Finding a target minimum direct gap among crystals of space group Pm that contain oxygen

Which of these 8 crystals of space group Pm that contain oxygen has a minimum direct gap of 1.17 eV, to within 0.07 eV? We find out by calculating candidates one after another with r2SCAN+D3(BJ) in VASP 6.6.1. We already have the mean atomic mass for all candidates, as shown in the table.

```
candidate   mean atomic mass (u)
Mg2CdSn5O8                  55.2
TaNb2VO10                   41.3
ZnSnO2                      54.0
Ag2C2SN2O                   39.5
ZnCd2SnO4                   59.1
Li2C2SN2O                   14.2
Au2C2SN2O                   61.8
ZnSn5O6                     62.9
```

Within crystals of space group Pm that contain oxygen, the minimum direct gap is mostly smaller when the mean atomic mass is higher, based on earlier results. We lean on that here.

The first candidate is TaNb2VO10, and its minimum direct gap comes out at 2.47 eV.

Above target, so on to ZnCd2SnO4, where the mean atomic mass is higher (59.1 u). It gives 1.03 eV.

The straight line through the two most recent results hits the target at about 57.4 u in mean atomic mass. Nearest remaining is Mg2CdSn5O8, at 55.2 u, giving 1.17 eV.

The search is done, since this crystal is the match. Total: three runs.